We look for the strain along [001] under uniaxial stress that gives Si (diamond) a mean nearest-neighbour distance of 2.359 Å, within 0.001 Å. Each run is a PBEsol calculation in Quantum ESPRESSO. Runs were possible at a fixed set of settings only. These were -2, -1, 0, +1 and +2 %.

We start at 0 %. The result is 2.352 Å. It is known that stretching a crystal usually moves its atoms apart. With the value too low, the search turns to +1 %. The result there is 2.355 Å.

A linear estimate from the last two results points to about +2.3 %. We run the closest setting, +2 %, and get 2.359 Å. This is close enough to the target of 2.359 Å. The search stops after three runs.